For CoNiPt2 (Cmmm), we search for the biaxial strain in the (010) plane at which the density equals 16.122 g/cm³ within 0.030 g/cm³. All runs use PBEsol in VASP 6.6.1. The set of possible settings consists of -2, -1, 0, +1 and +2 % and nothing in between.

We start at -2 % and obtain 16.642 g/cm³.

We know that stretching a crystal usually lowers its density. With the current value too high, this points to -1 %, which yields 16.493 g/cm³.

That moves toward the target but falls short, so the next run is at 0 %, which yields 16.354 g/cm³.

The last two runs, joined by a straight line, reach the target near +1.7 %. The run at +2 %, the nearest setting, returns 16.102 g/cm³.

With this run the target 16.122 g/cm³ is met within the tolerance. The search is complete after four runs.